At which biaxial strain in the (100) plane does PbO (Pbcm) reach a band gap of 3.325 eV, within 0.004 eV? We settle this with DD-RSH-CAM calculations done in VASP. We did not relax the structures with the same method. They had been relaxed with r2SCAN+rVV10 before these calculations. The calculations can be done at 0, +1.2, +2.4 and +3.6 % and at no other settings.

A first run at 0 % yields 3.259 eV. The first run already used the setting at the end of the range, and its value came out too low. Only settings on one side remain, so the next run used +1.2 %, which gave 3.296 eV. A linear estimate from the two most recent runs gives about +2.1 %. The nearest available setting is +2.4 %, which yields 3.327 eV. This is within the tolerance. The search ends at +2.4 %, with 3.327 eV, after three runs in total.

All runs mentioned above appear in the table below, in the same order in which they were made.

```
strain (%),band gap (eV)
0,3.259
1.2,3.296
2.4,3.327
```